Matching a required elastic constant C12 within crystals that contain gadolinium

Among 13 crystals that contain gadolinium, one with an elastic constant C12 of 69.08 GPa (tolerance 4.00 GPa) is sought. The elastic constant C12 is calculated candidate by candidate using MACE-MPA-0 in MACE. The volume per atom of each candidate, known from earlier calculations, is listed below.

```
candidate                  volume per atom (Å³)
GdYN2 (P4/mmm)                           15.199
GdAuSn (half-Heusler)                    26.057
GdNiBi (half-Heusler)                    23.280
GdPtSn2 (P4/mmm)                         22.622
LiGdSO (P4/nmm)                          16.391
GdTiSO2 (P4/mmm)                         14.690
LiGdAl3 (I4mm)                           19.363
SrGdCuO4 (I4mm)                          12.794
GdCo2SiGe (I4mm)                         15.566
GdScO3 (P-3m1)                           12.816
GdLuO3 (P3m1)                            13.546
LaGdCuO4 (I4mm)                          13.792
GdGaO3 (cubic perovskite)                11.469
```

For crystals that contain gadolinium, previous results suggest that the elastic constant C12 is mostly lower when the volume per atom is larger, and the candidates are chosen with this in mind.

The first calculation, for GdTiSO2, gives an elastic constant C12 of 132.23 GPa. Too high, so GdPtSn2 is chosen next for its larger volume per atom of 22.622 Å³. Its result is 71.01 GPa. This is the crystal being sought, so the search ends here.